Crystals of space group C2 screened for a target estimated Vickers hardness

The aim is to identify, among 8 crystals of space group C2, one with an estimated Vickers hardness of 19.92 GPa (within 0.30 GPa), calculating candidates one after another with PET-MAD-S 1.6+D3(BJ) in UPET.

From earlier calculations, the bulk modulus is already known for every candidate. These values are collected below.

| candidate | bulk modulus (GPa) |
|---|---|
| Ga2In2Sb3P | 52.06 |
| Ga3In2P5 | 75.22 |
| AlIn3Sb2P2 | 56.70 |
| Ga3In2As5 | 61.27 |
| Ga2In2SbAs2P | 59.40 |
| AlGa3In2P6 | 76.22 |
| Ga3In2N5 | 170.32 |
| Si3Ge3N8 | 246.03 |

Among crystals of space group C2, a higher bulk modulus has mostly gone with a higher estimated Vickers hardness in earlier results, and the choice of candidates follows this trend. To begin, AlIn3Sb2P2 is taken, giving an estimated Vickers hardness of 3.89 GPa. Since the value is below the target, the next choice is Si3Ge3N8, whose bulk modulus is higher at 246.03 GPa. The result is 20.10 GPa. This crystal is therefore the one sought, and the search ends here.